Which of 11 point defects in crystals that contain germanium has a maximum gap near the Fermi level of 0.5 eV, within 0.1 eV? The maximum gap near the Fermi level is calculated with r2SCAN in VASP 6.6.1, one candidate at a time.

Before starting, look at the distance to the site's neighbours of the candidates, which earlier calculations provide:

| candidate | crystal structure | defect | mean distance to neighbours (Å) |
|---|---|---|---|
| Zr3Ge3N8 | C2 | Ga-doped, cell of 28 atoms | 2.019 |
| Si5GeN8 | Cc | Al-doped, cell of 28 atoms | 1.829 |
| MgGeP2 | I-42d | Al-doped, cell of 32 atoms | 2.353 |
| Mg2SiGeN4 | Pc | O-doped, cell of 32 atoms | 2.005 |
| SiGe2Sn3N8 | Pm | 6.25% C | 1.937 |
| SiGe5N8 | Pm | 20% Sb | 2.068 |
| Cd2GeSn2O8 | C2/m | Cr-doped, cell of 26 atoms | 1.950 |
| SiGeSn2O8 | Cmmm | Sb-doped, cell of 24 atoms | 2.058 |
| TiSi2GeO8 | Pm | Al-doped, cell of 48 atoms | 1.883 |
| Ge4Te3Se | Cm | As-doped, cell of 24 atoms | 2.834 |
| Si9Ge | R3m | As-doped, cell of 40 atoms | 2.435 |

Among point defects in crystals that contain germanium, earlier results show that a larger distance to the site's neighbours mostly goes with a smaller maximum gap near the Fermi level. We use this to choose the next candidate. First, Al-doped Si5GeN8 is calculated, giving 4.8 eV. The result is too high, so the search moves to a larger distance to the site's neighbours. For As-doped Ge4Te3Se, with 2.834 Å, the value is 0.3 eV. Since the result is too low, we pick a crystal with a smaller distance to the site's neighbours, namely As-doped Si9Ge (2.435 Å), and get 0.3 eV. With the value below the target, SiGe5N8 with 20% Sb is chosen for its smaller distance to the site's neighbours of 2.068 Å. It yields 0.5 eV. That is within the tolerance, so this crystal is the answer, found after four runs.